Sought is the biaxial strain in the (001) plane at which ScAl3 (Cu3Au type) has a volume per atom of 16.945 Å³, within 0.040 Å³. Calculations with PBE in SIESTA 5.4.2 are used. Only -1.5, -0.75, 0, +0.75 and +1.5 % are supported as settings for new runs.

The calculation at 0 % yields 17.364 Å³.

It is known that stretching a crystal usually gives it more volume. With the current value too high, -1.5 % was therefore chosen next, and 16.959 Å³ was obtained.

With this, 16.945 Å³ is matched within the tolerance after two runs, and the search is closed.